## Adjusting biaxial strain in the (0001) plane to reach a target static permittivity in ZnGeO3 (R-3)

This search looks for the biaxial strain in the (0001) plane that brings the static permittivity of ZnGeO3 (R-3) to 17.26 within 0.20. All runs use PBEsol in the unnamed code. We can run the calculations at -2.4, -1.2, 0, +1.2 and +2.4 %, and at no other settings.

The first run, at 0 %, gives 15.24. The result lies below the target. To find out which way to move, a second run is made at +1.2 %, giving 16.16.

Next, +2.4 % is chosen as the setting nearest to +2.6 %, where a straight line through the last two runs meets the target. It gives 17.26. Here the result falls within the tolerance around the target 17.26, and the search ends.